# Finding the biaxial strain in the (0001) plane that gives Sc3GaO6 (R3) the wanted volume per atom

At which biaxial strain in the (0001) plane does the volume per atom of Sc3GaO6 (R3) reach 11.05 Å³, within 0.02 Å³? I ran PBEsol calculations in Quantum ESPRESSO 7.5 to find out. The runs are limited to the following settings: -2, -1, 0, +1 and +2 %.

At +2 % the result is 11.29 Å³. Stretching a crystal usually gives it more volume. Given that the value is too high, 0 % is the sensible next setting, and it gives 11.05 Å³. Close enough to the target of 11.05 Å³. Done after two runs.